The question considered here is the biaxial strain in the (001) plane at which Se (P2_1/c) attains a volume per atom of 31.176 Å³, with a tolerance of 0.020 Å³. Calculations with MACE-MPA-0+D3(BJ), carried out in MACE 0.3.16, are used to answer it. Calculations are available only at -1.5, -1, -0.5 and 0 %.

The first run, at -1.5 %, gives 30.892 Å³.

The value obtained so far is too low. Since stretching a crystal usually gives it more volume, the next setting is -1 %, which gives 31.040 Å³.

A linear estimate from the last two runs places the target at about -0.54 %. The run is made at -0.5 %, the nearest available setting, and gives 31.185 Å³.

This is within the tolerance of the target, and the search ends here.